We have 13 crystals that contain europium and want the one whose net spin moment per atom is 3.415 μB, within 0.100 μB. Each candidate gets its own PBEsol calculation in VASP, one after another. Each candidate's volume per atom is already known from earlier calculations, and the table below lists them:

```
candidate,volume per atom (Å³)
EuRu4Sb12 (Im-3),23.422
EuTe (rock salt),32.334
KEuCu5Pd5 (Cmm2),16.530
EuZnSi (Immm),20.532
Eu4AgAuGe2 (P4/mmm),24.364
Eu3Ga (Fm-3m),27.237
CaEuBi (I4/mmm),31.855
EuB6 (Pm-3m),10.039
Eu2TiSnO6 (P4/mmm),12.539
EuZn2Ge2 (P4/nmm),18.881
EuTiO3 (cubic perovskite),11.672
SrEuTi2O6 (I-42m),11.673
EuAl2 (cubic Laves),20.923
```

Earlier results for crystals that contain europium show that a larger volume per atom mostly goes with a larger net spin moment per atom, and we use that to pick the next candidate. The first calculation is for EuZn2Ge2, and the result is 1.374 μB. The value is too low. The next choice is therefore Eu3Ga, which has a larger volume per atom of 27.237 Å³, and its result is 5.491 μB. The linear estimate from the last two results is a volume per atom of about 23.023 Å³. Of those left, EuRu4Sb12 is nearest, with 23.422 Å³, and it comes out at 0.380 μB. Drawing a straight line through the last two points, the target should sit near a volume per atom of 25.687 Å³. The closest remaining candidate is Eu4AgAuGe2, at 24.364 Å³, which gives 3.379 μB. So this is the crystal we were looking for.